The task is to find the biaxial strain in the (001) plane giving Ta7NbC8 (C2/m) a volume per atom of 11.36 Å³, to within 0.02 Å³. Runs are done with PBE in the unnamed plane-wave code. Runs are possible only at -1, 0, +1 and +2 %.

Run 1 at 0 % gives 11.22 Å³. The value so far is too low. Since stretching a crystal usually gives it more volume, the next run used +2 %, which gave 11.52 Å³. A straight line through the last two results meets the target at about +0.9 %, so we run at the nearest available setting, +1 %, and get 11.37 Å³. This is within tolerance of the target, so the search ends.

All runs described above, in the order made:

\begin{tabular}{lr}
\hline
strain (\%) & volume per atom (Å³) \\
\hline
0 & 11.22 \\
2 & 11.52 \\
1 & 11.37 \\
\hline
\end{tabular}